This entry searches 14 crystals that contain yttrium for one with a transverse speed of sound of 5.24 km/s, within 0.10 km/s. Candidates are calculated one by one with PET-OMat-S in UPET 0.3.1. Candidates and their known mean atomic mass:

| candidate | mean atomic mass (u) |
|---|---|
| SrY2CoO5 (Immm) | 45 |
| Y4PN3 (Pm-3m) | 54 |
| YAlIn2N4 (Cmmm) | 50 |
| GdYPt2Pb2 (R3m) | 175 |
| YCoAgB2 (I-4m2) | 55 |
| LaY3Al8 (C2/m) | 52 |
| YSc2N3 (I4/mmm) | 37 |
| Y2TiMnO6 (P2_1/m) | 38 |
| Y3Au3Se4S2 (R3) | 103 |
| YFeNiSi2 (I-4m2) | 52 |
| Y4Sc3AlN8 (P2/m) | 39 |
| YZn (CsCl type) | 77 |
| Y2Ga8Cu (P4/mmm) | 73 |
| Y3AlInN5 (R3m) | 48 |

For crystals that contain yttrium, earlier results indicate that the transverse speed of sound is mostly lower where the mean atomic mass is higher. The search uses this to decide which candidate to try.

YFeNiSi2 is calculated first. It gives 3.96 km/s.

That is too low. So the next candidate has a lower mean atomic mass: YSc2N3, with 37 u. It gives 5.27 km/s.

This crystal meets the target. Done.